Search over biaxial strain in the (110) plane for a chosen minimum direct gap in GaN (zinc blende)

At which biaxial strain in the (110) plane does the minimum direct gap of GaN (zinc blende) come to 1.33 eV, within 0.02 eV? Calculations with PBEsol in VASP are used to answer this. Calculations are available only at the following settings: -2.4, -1.2, 0, +1.2 and +2.4 %.

A first calculation at -2.4 % gives 1.80 eV. With the first value too high at an end of the available range, all remaining settings lie on one side of it. Next comes -1.2 %, at which the result is 1.78 eV.

Continuing in the same direction, the next run is made at 0 %, and gives 1.73 eV. This is closer, but not yet close enough, so +2.4 % is tried next, further in the same direction. It gives 1.33 eV. As this falls within the tolerance, the search is complete.